**Search among crystals with the Heusler structure for a given minimum optical phonon frequency**

Calculations with PET-OMAD-S in UPET were made for one candidate after another, to find among 14 crystals with the Heusler structure one with a minimum optical phonon frequency of 90.42 cm⁻¹ within 4.00 cm⁻¹. Before the search, the mean nearest-neighbour distance of each candidate was known from earlier calculations. The values were these.

```
candidate	mean nearest-neighbour distance (Å)
ZrInNi2	2.698
LiPd2As	2.618
Sc2PdPt	2.822
LiAl2Ir	2.594
ScInCu2	2.735
TaNbRu2	2.718
Ta2HgMo	2.827
ScAlCu2	2.653
Ta2CdMo	2.823
LiIn2Pt	2.820
YAlAg2	2.918
LiAl2Pt	2.614
LiAg2Ge	2.726
LiGa2Pt	2.635
```

The choice of candidates followed earlier results for crystals with the Heusler structure, in which a larger mean nearest-neighbour distance mostly came with a lower minimum optical phonon frequency. Calculation began with ZrInNi2, whose minimum optical phonon frequency came out at 109.37 cm⁻¹. This was too high, so a crystal with a larger mean nearest-neighbour distance came next: ScInCu2, with 2.735 Å. It gave 118.56 cm⁻¹. Contrary to the rule of thumb, ScInCu2 gave a result further from the target. The mean nearest-neighbour distance evidently did not decide everything, and the search continued. Since the value was above the target, the search moved to a larger mean nearest-neighbour distance with LiIn2Pt, at 2.820 Å, which gave 113.84 cm⁻¹. A result that high called for a larger mean nearest-neighbour distance. The next candidate, YAlAg2, with a mean nearest-neighbour distance of 2.918 Å, gave 90.06 cm⁻¹. The result matched the target of 90.42 cm⁻¹ within the tolerance, so this crystal was the one sought.